**Searching crystals with the Heusler structure for a target volume per atom**

Among 9 crystals with the Heusler structure, we search for a volume per atom of 16.93 Å³, with a tolerance of 0.10 Å³. The volume per atom is calculated for one candidate after another, with WC in Quantum ESPRESSO 7.5.

The following table lists the mean atomic mass of the candidates, which is already known.

| candidate | mean atomic mass (u) |
|---|---|
| Al2CuAg | 56 |
| Sc2ZnIr | 87 |
| Ni2AgSn | 86 |
| ZrRu2Sn | 103 |
| MnNi2Sn | 73 |
| ScInAg2 | 94 |
| AlFe2W | 81 |
| ZrCo2Sn | 82 |
| ZrRh2Sn | 104 |

I used a trend from earlier results for crystals with the Heusler structure. In these, a higher mean atomic mass mostly comes with a larger volume per atom. We start with Al2CuAg. The result is 14.64 Å³. This is too low. So we pick a crystal with a higher mean atomic mass: AlFe2W, with 81 u. It gives 12.20 Å³. For AlFe2W, the result went the wrong way. The rule of thumb does not hold here. The mean atomic mass alone does not decide the result. The search goes on. Since the result is too low, we look for a higher mean atomic mass. ZrRh2Sn has 104 u. Its result is 16.85 Å³. This is within the tolerance. So this crystal is the one, found after three runs.